The target was a density of 8.56 g/cm³, with a tolerance of 0.50 g/cm³, and the candidates were 14 crystals of the Cu3Au type. Each run used PBEsol+D4 in GPAW and covered a single candidate. The table below listed the candidates with their mean atomic mass, which was known before the search began.

```
candidate  mean atomic mass (u)
AlCo3                      50.9
CoPd3                      94.5
Cu3Pd                      74.3
Ag3Au                     130.1
Fe3Ge                      60.0
Rh3Ir                     125.2
Ti3Sn                      65.6
Ti3Nb                      59.1
Ni3Si                      51.0
InAg3                     109.6
In3Sb                     116.6
MnPt3                     160.0
AgPt3                     173.3
Ni3Pt                      92.8
```

For crystals of the Cu3Au type, earlier results indicated that a higher mean atomic mass mostly went with a higher density. We used this to choose among the candidates. Starting with Rh3Ir, we found a density of 15.44 g/cm³. The last value exceeded the target, so Fe3Ge, with its lower mean atomic mass of 60.0 u, was calculated next, giving 8.69 g/cm³. With the value inside the tolerance around the target of 8.56 g/cm³, this crystal was the answer, found after two runs.